# Finding the share of Ni replaced by Au that gives FeNi6Pt (P4/mmm) a target lattice parameter a

For FeNi6Pt (P4/mmm), we look for the share of Ni replaced by Au that gives a lattice parameter a of 3.56 Å within 0.01 Å, using PBEsol calculations in VASP. We restrict the calculations to the settings 0, 4.17, 8.33 and 16.67 %, since the setup admits no others.

We start at 16.67 % and obtain 3.72 Å. An extreme setting opens the search, and its result exceeds the target. The remaining candidates therefore all lie on one side. The protocol now runs 8.33 % and records 3.65 Å. Since the last step helps but does not reach the target, we move on to 4.17 % and find 3.59 Å. The direction is right and the step too small. We run next at 0 %, which yields 3.55 Å. The result meets the target of 3.56 Å within the tolerance, so the search stops here. Between the runs, linear interpolation puts the exact value of 3.56 Å near 1.04 %.

The table below lists all runs described above, in the order in which we make them.

| share replaced (%) | a (Å) |
|---|---|
| 16.67 | 3.72 |
| 8.33 | 3.65 |
| 4.17 | 3.59 |
| 0 | 3.55 |